### Finding the biaxial strain in the (0001) plane that gives SiGe3 (P3m1) a target volume per atom

The aim of this search is to find the biaxial strain in the (0001) plane at which the volume per atom of SiGe3 (P3m1) reaches 22.64 Å³, within 0.05 Å³. Each run is a Tersoff calculation in LAMMPS. The set of settings for which runs can be carried out is fixed to 0, +1, +2 and +3 %.

The starting point is +1 %, and the result there is 22.29 Å³. So far the value is too low. It is known that stretching a crystal usually gives it more volume, and this points to +2 % as the next setting. The run there returns 22.64 Å³. With this result inside the tolerance, the workflow stops, having used two runs in total.